Among 12 films that contain germanium, we look for a minimum direct gap of 0.62 eV, allowing a tolerance of 0.10 eV. The minimum direct gap is computed with PBE in CP2K, one candidate at a time.

The mean nearest-neighbour distance of each candidate is known from earlier calculations and is listed in the following table.

```json
[
  {"candidate": "GeSnTeS(010)", "crystal structure": "Cm", "film": "6.3 Å", "mean nearest-neighbour distance (Å)": 2.618},
  {"candidate": "Si2Ge2AsN3O2(100)", "crystal structure": "–", "film": "10 Å, As at the surface", "mean nearest-neighbour distance (Å)": 1.759},
  {"candidate": "GeSnO4(001)", "crystal structure": "P2/c", "film": "7.6 Å", "mean nearest-neighbour distance (Å)": 1.898},
  {"candidate": "SiGe2C(11-20)", "crystal structure": "P3m1", "film": "7.2 Å", "mean nearest-neighbour distance (Å)": 2.072},
  {"candidate": "TiGeO4(010)", "crystal structure": "Cmmm", "film": "12.9 Å", "mean nearest-neighbour distance (Å)": 1.886},
  {"candidate": "Ge6P2N4O3(110)", "crystal structure": "–", "film": "9 Å, P at the surface", "mean nearest-neighbour distance (Å)": 1.853},
  {"candidate": "Ge2N2O(110)", "crystal structure": "–", "film": "9 Å, N at the surface", "mean nearest-neighbour distance (Å)": 1.788},
  {"candidate": "Ge2TeS(010)", "crystal structure": "Cm", "film": "4.0 Å", "mean nearest-neighbour distance (Å)": 2.530},
  {"candidate": "GeO2(0001)", "crystal structure": "P3_221", "film": "5.7 Å", "mean nearest-neighbour distance (Å)": 1.715},
  {"candidate": "HfGeO4(001)", "crystal structure": "I4_1/a", "film": "10.4 Å", "mean nearest-neighbour distance (Å)": 1.851},
  {"candidate": "Ge6As2N4O3(110)", "crystal structure": "–", "film": "9 Å, As at the surface", "mean nearest-neighbour distance (Å)": 1.882},
  {"candidate": "ZrGeO4(001)", "crystal structure": "I4_1/a", "film": "5.3 Å", "mean nearest-neighbour distance (Å)": 1.855}
]
```

For films that contain germanium, earlier results indicate that the minimum direct gap is mostly smaller when the mean nearest-neighbour distance is larger. The search makes use of this.

For Si2Ge2AsN3O2(100), the first candidate, the minimum direct gap comes out as 1.36 eV. The result lies above the target. Moving to a larger mean nearest-neighbour distance, we calculate TiGeO4(010) (mean nearest-neighbour distance 1.886 Å) and find 1.30 eV. The value exceeds the target, so we turn to a larger mean nearest-neighbour distance and calculate SiGe2C(11-20) (2.072 Å), which yields 0.56 eV. This value agrees with the target of 0.62 eV within the tolerance, so this crystal is the one looked for.